The task is to find, among 11 crystals that contain copper, a crystal whose formation energy is -0.272 eV/atom within 0.050 eV/atom. Calculations with PBEsol in VASP 6.6.1 treat one candidate after another. Earlier calculations give the mean nearest-neighbour distance of each candidate:

```
candidate      structure  mean nearest-neighbour distance (Å)
TiVMnCu             P4mm                                2.492
MgCu4O5           P6_3mc                                1.925
CoCuAgPd            P3m1                                2.499
Zn2Cu4SiGeSe8       Amm2                                2.365
TiCrCuS4            Imma                                2.268
MnInCdCu            P4mm                                2.759
MgCuAg              Imma                                2.664
MgCu2SeS2           P3m1                                2.281
InCuSn2            P-6m2                                2.735
CoCuAg2             Ama2                                2.561
CuO             P4_2/mmc                                1.930
```

For crystals that contain copper, previous calculations show a trend: the mean nearest-neighbour distance and the formation energy mostly rise together. A larger mean nearest-neighbour distance therefore suggests a higher formation energy.

We begin with MgCu2SeS2. Its formation energy comes out as -0.504 eV/atom.

Too low. The next candidate should have a larger mean nearest-neighbour distance, so we take TiVMnCu (2.492 Å). Its result is -0.120 eV/atom.

A straight line through the last two results puts the target at a mean nearest-neighbour distance of about 2.408 Å. Of the remaining candidates, Zn2Cu4SiGeSe8 comes nearest, with 2.365 Å, and it gives -0.359 eV/atom.

No crystal meeting the condition was found in three runs. Taken together with the guiding rule, the results narrow the wanted mean nearest-neighbour distance to the interval between 2.365 Å and 2.492 Å. The untried candidates all lie outside it, so the search ends. The closest value obtained was -0.359 eV/atom, for Zn2Cu4SiGeSe8.